## Finding the right biaxial strain in the (0001) plane for a target band gap in CdCl2 (R-3m)

Using LDA in FLEUR, I looked for the biaxial strain in the (0001) plane at which the band gap of CdCl2 (R-3m) equals 2.921 eV to within 0.010 eV. The atomic positions and cells had been relaxed with PBE+D3(BJ) before I ran these calculations. Only the following settings could be computed: -1.2, 0, +1.2 and +2.4 %.

The first calculation, at 0 %, comes out at 3.118 eV. Since the value is too high and one run cannot show the direction, I added a run at +2.4 %. It gives 2.927 eV. This is within the tolerance, so the search is over.